**Which pressure gives V2GeSn (Pmmm) the wanted mean nearest-neighbour distance**

Which pressure puts the mean nearest-neighbour distance of V2GeSn (Pmmm) at 2.64 Å, allowing 0.01 Å either way? Runs with PET-OMat-S in UPET provide the answer. The calculations could be run only at 0, 4, 8 and 12 GPa.

The search begins at 0 GPa, which gives 2.66 Å. The value stands too high at this point. Because pressure usually brings the atoms closer together, the right move is clear. The search goes to 8 GPa. There it finds 2.62 Å.

By a linear estimate, the target lies near 4.0 GPa. The next run uses the closest setting, 4 GPa. It returns 2.64 Å. This result is close enough to the target of 2.64 Å. The search is over after three runs.

The table below lists every run described above, in the order in which it was made.

| pressure (GPa) | mean nearest-neighbour distance (Å) |
|---|---|
| 0 | 2.66 |
| 8 | 2.62 |
| 4 | 2.64 |